The aim is to find the biaxial strain in the (010) plane at which TaCu3As2I2 (Cmm2) has a mean nearest-neighbour distance of 2.461 Å, within 0.001 Å. Method: PBEsol in VASP 6.6.1. Calculations can be done at -1.5, -0.75, 0, +0.75 and +1.5 % and at no other setting.

The first run, at +0.75 %, gives 2.455 Å. +1.5 % comes next, because stretching a crystal usually moves its atoms apart and the value so far is too low. It gives 2.461 Å. This is within the tolerance of the target, so the search ends.